### Searching among crystals of four elements for a given mean nearest-neighbour distance

Among 13 crystals of four elements, one is sought whose mean nearest-neighbour distance equals 2.2609 Å to within 0.0200 Å. Candidates are calculated one by one with PET-OMat-S in UPET. The mean atomic mass of each candidate is already known and is listed below.

```
candidate   structure  mean atomic mass (u)
YScTa2O8           P2                    52
Al4GaP7N12       P3m1                    23
HfMoCN           P3m1                    75
BaSr2Ti3O9     P4/mmm                    40
ZrVMoN3          Imm2                    47
MnCoSb2As2         Pm                    85
GaInCo2Cu2      P-6m2                    72
GaInSbP           R3m                    84
RbVCuN2         P-4m2                    46
HfSnS3O            Cm                    68
ScAlIn2N4          C2                    45
In5Sb2As2P         Cm                   100
TaNbV2C4         C2/m                    53
```

In earlier results for crystals of four elements, the mean atomic mass and the mean nearest-neighbour distance mostly rise together: a higher mean atomic mass comes with a larger mean nearest-neighbour distance. The search uses this. The first candidate is TaNbV2C4. Its mean nearest-neighbour distance comes out as 2.1475 Å. A value below the target calls for a higher mean atomic mass. The choice is HfSnS3O, whose mean atomic mass is 68 u, and its result is 2.2558 Å. The target was 2.2609 Å. This crystal meets it within the tolerance, so the search stops here.